## Target minimum direct gap search in crystals of space group C2

Among 11 crystals of space group C2, we look for a minimum direct gap of 5.3 eV, to within 0.2 eV, running r2SCAN in VASP 6.6.1 for one candidate after another. Listed below is the formation energy for each candidate, taken from earlier calculations.

| candidate | formation energy (eV/atom) |
|---|---|
| LuYSi2O7 | -3.5387 |
| Zn2Cd3Sn3O8 | -1.2553 |
| ZnGe3O7 | -1.7702 |
| Zn2Si2As3P | -0.3079 |
| MgBe3Ge4P8 | -0.3138 |
| ZrGeSn2Se4S4 | -0.6130 |
| Cd4IN6Cl | 0.3855 |
| Sc6AlGaN8 | -1.8042 |
| ZrSi2GeO8 | -2.7971 |
| ScAl2In3N6 | -0.6877 |
| Zn4SiSn3P8 | -0.2873 |

The choice is guided by earlier results for crystals of space group C2: where the formation energy is higher, the minimum direct gap is mostly smaller.

1. With Zn2Si2As3P as the starting point, the result is 1.4 eV.
2. Too low. Turning to a lower formation energy, the next candidate is ZrSi2GeO8 (-2.7971 eV/atom), which gives 5.3 eV.

The search ends here, after two runs: this crystal meets the target, 5.3 eV.